This search finds the pressure for which Sr2ZrTiO6 (P4/mmm) reaches a band gap of 2.42 eV, with a tolerance of 0.01 eV. Runs use LDA in SIESTA 5.4.2. The answer must come from runs at 0, 5, 10 and 15 GPa, since these are the only settings that can be computed.

At 0 GPa, the result is 2.33 eV. The opening run at the end of the available range fell short of the target. With one side excluded, 5 GPa is tried next. It gives 2.37 eV. The last two runs, joined by a straight line, meet the target at roughly 11.2 GPa. The next run is at 10 GPa: 2.42 eV. The search ends at 10 GPa: 2.42 eV meets 2.42 eV, after three runs.